The question is simple to state: what biaxial strain in the (100) plane gives WMoTe4 (Cm) a mean nearest-neighbour distance of 2.734 Å, to within 0.001 Å? Calculations with rev-vdW-DF2 in Quantum ESPRESSO provide the answer. The settings at which I am able to carry out runs are -1, 0, +1 and +2 %.

A run at +1 % comes first, and it yields 2.746 Å. My result is too high at this point. Since stretching a crystal usually moves its atoms apart, the next setting should be -1 %. It gives 2.734 Å. That meets the tolerance, and the search is complete.